# CdS (wurtzite): the pressure required for a prescribed band gap

The aim was to find the pressure that brings the band gap of CdS (wurtzite) to 1.09 eV, within a tolerance of 0.01 eV, on the basis of WC calculations carried out in PySCF. The geometries were taken from earlier relaxations performed with PBEsol. Runs can be carried out only at 0, 1, 2 and 4 GPa, with no intermediate settings.

Starting at 1 GPa, we obtain 1.06 eV.
This is too low, and since a single run does not show which direction to take, a second run was made at 4 GPa, giving 1.15 eV.
From a straight line through the last two points, the target should lie at roughly 2.0 GPa. The run at 2 GPa, the nearest setting available, yields 1.09 eV.
Since this is within the tolerance, the search is complete after three runs.